Which of 15 crystals of space group I-42d reaches a minimum direct gap of 2.278 eV, within 0.200 eV? We compute candidates one by one using HSE06 in VASP. The volumes per atom of the candidates come from earlier calculations and are listed below.

```json
[
  {"candidate": "AgInTe2", "volume per atom (Å³)": 34.19},
  {"candidate": "MgGeAs2", "volume per atom (Å³)": 24.61},
  {"candidate": "SrSiAs2", "volume per atom (Å³)": 25.39},
  {"candidate": "MgHgTe2", "volume per atom (Å³)": 34.51},
  {"candidate": "MgHgS2", "volume per atom (Å³)": 24.24},
  {"candidate": "SnO2", "volume per atom (Å³)": 23.28},
  {"candidate": "NaGaS2", "volume per atom (Å³)": 23.07},
  {"candidate": "GaAgTe2", "volume per atom (Å³)": 30.85},
  {"candidate": "GeO2", "volume per atom (Å³)": 16.58},
  {"candidate": "CuBSe2", "volume per atom (Å³)": 16.96},
  {"candidate": "ZnSiAs2", "volume per atom (Å³)": 21.59},
  {"candidate": "MgHgSe2", "volume per atom (Å³)": 27.82},
  {"candidate": "AlAgS2", "volume per atom (Å³)": 21.34},
  {"candidate": "SiO2", "volume per atom (Å³)": 15.50},
  {"candidate": "CuAsN2", "volume per atom (Å³)": 11.14}
]
```

Earlier results for crystals of space group I-42d show that those with a larger volume per atom mostly have a smaller minimum direct gap. This guides the choice of candidates. We begin the search at AlAgS2, which yields 3.184 eV. Too high. We pick MgGeAs2 with a larger volume per atom of 24.61 Å³ and obtain 1.541 eV. From the last two results, a straight line places the target at a volume per atom of about 23.14 Å³. NaGaS2, with 23.07 Å³, lies closest and yields 3.843 eV. A straight line through the last two results puts the target at a volume per atom of about 24.12 Å³. Of the candidates left, MgHgS2 comes nearest (24.24 Å³) and gives 2.286 eV. MgHgS2 meets the target with 2.286 eV. The search ends after four runs.